# Finding the share of Cd replaced by Mg at which ZnCd4Se2S3 (Imm2) attains a chosen lattice parameter b

The aim here is to find at which share of Cd replaced by Mg the lattice parameter b of ZnCd4Se2S3 (Imm2) comes to 21.156 Å, within 0.030 Å. I answer this with PET-OMat-S calculations in UPET. Calculations can be carried out only at the following settings: 0, 37.5, 50, 87.5 and 100 %.

I began at 87.5 % and obtained 20.655 Å. The result is too low, but one point cannot show the direction of change, so I added a run at 37.5 %. This gave 20.934 Å. The last step moved in the right direction but not far enough, so I went on to 0 %, which gave 21.159 Å. This lies within the tolerance around the target of 21.156 Å, so I ended the search after three runs. From the runs performed, I estimate that exactly 21.156 Å corresponds to about 0.5 %.